The aim is to find, among 13 crystals of space group Fm-3m that contain oxygen, a crystal whose Young's modulus equals 50 GPa to within 5 GPa. Candidates are evaluated successively by SevenNet-0 calculations with SevenNet.

Previously calculated values of the formation energy are available for all candidates and are reported in the table that follows.

| candidate | formation energy (eV/atom) |
|---|---|
| BaSrTa2O6 | -2.902 |
| Ca2MgSO6 | -2.120 |
| Sr2HfTiO6 | -3.288 |
| Ca6GeSnO2 | -1.633 |
| Ba2LiRuO6 | -1.908 |
| Ba2HfTaO6 | -3.143 |
| Ba2TiTaO6 | -3.069 |
| Ca6ZrO8 | -3.074 |
| Sr6SnPbO2 | -1.520 |
| Sr2HfPbO6 | -2.524 |
| Ba2NaRuO6 | -1.846 |
| Sr2TiTaO6 | -3.087 |
| Ba2ZrTaO6 | -3.091 |

Within crystals of space group Fm-3m that contain oxygen, a higher formation energy has mostly been found together with a lower Young's modulus in previous results, and this observation informs which candidate is examined next. The initial candidate, Ca2MgSO6, returns a Young's modulus of 193 GPa. This result is too high, so a crystal with a higher formation energy is chosen next: Ca6GeSnO2, with a formation energy of -1.633 eV/atom. It gives 81 GPa. The value lies above the target. The next candidate, Sr6SnPbO2, has a higher formation energy of -1.520 eV/atom and gives 52 GPa. Its result meets the target of 50 GPa, so this is the crystal that was looked for.